We ask which of 10 crystals that contain aluminium has a band gap of 2.41 eV, within 0.10 eV, and calculate the band gap one candidate at a time with B3LYP in VASP 6.6.1. Before these calculations, we relax the crystal structures with PBEsol.

The table lists the mean atomic mass of each candidate, which is already known.

\begin{tabular}{lrr}
\hline
candidate & structure & mean atomic mass (u) \\
\hline
Sc3AlGaBN6 & Cm & 27 \\
YScAlN3 & P3m1 & 34 \\
Al2CdS4 & spinel & 42 \\
La2ScAlO6 & Fm-3m & 45 \\
AlIn2P3 & P3m1 & 58 \\
AlGaAsP & Pmm2 & 51 \\
Al5In3Sb2As2P4 & Cm & 62 \\
AlIn2As3 & Imm2 & 80 \\
Al2O3 & R-3 & 20 \\
MgAlSe2I & P2/m & 67 \\
\hline
\end{tabular}

Among crystals that contain aluminium, a higher mean atomic mass mostly goes with a smaller band gap, according to earlier results. The search uses this to pick the next candidate. For Al2CdS4, the first candidate, we obtain a band gap of 4.00 eV. The result exceeds the target. We therefore pick AlIn2P3, whose mean atomic mass is higher at 58 u, and obtain 2.45 eV. With this result the search finds its crystal and stops after two runs.